This section describes a search among 8 crystals that contain rubidium for one whose elastic constant C44 equals 70.20 GPa, within 2.00 GPa. Each candidate is calculated individually with PET-OMat-S in UPET.

The mean nearest-neighbour distance of each candidate is known from earlier calculations and is listed below.

```
candidate                  mean nearest-neighbour distance (Å)
RbRe2O6 (Fd-3m)                                           2.08
RbSr3AsSe2 (P4/mmm)                                       3.10
RbInCuN2 (P-4m2)                                          2.35
RbCuF3 (cubic perovskite)                                 2.24
Rb2CuPbBr6 (Fm-3m)                                        2.90
RbNdMgHg (F-43m)                                          3.51
Rb3Ag3As2 (R-3m)                                          2.97
RbKLiInCl6 (F-43m)                                        2.77
```

Previous calculations on crystals that contain rubidium show a tendency for the elastic constant C44 to be lower when the mean nearest-neighbour distance is larger. This tendency informs the choice of the next candidate. The search begins with RbInCuN2. Its elastic constant C44 is calculated to be 1.59 GPa. The value lies below the target. The search therefore moves to RbRe2O6, whose mean nearest-neighbour distance of 2.08 Å is smaller, and obtains 89.06 GPa. Fitting a straight line to the last two points gives a mean nearest-neighbour distance of roughly 2.14 Å for the target. Among the candidates left, RbCuF3, with 2.24 Å, is closest. Its result is 36.37 GPa. The search ends without a match. Based on the results so far and the rule that guided the search, the wanted crystal should have a mean nearest-neighbour distance between 2.08 Å and 2.24 Å, but none of the remaining candidates falls in that interval. After three runs, the closest result was that of RbRe2O6, at 89.06 GPa.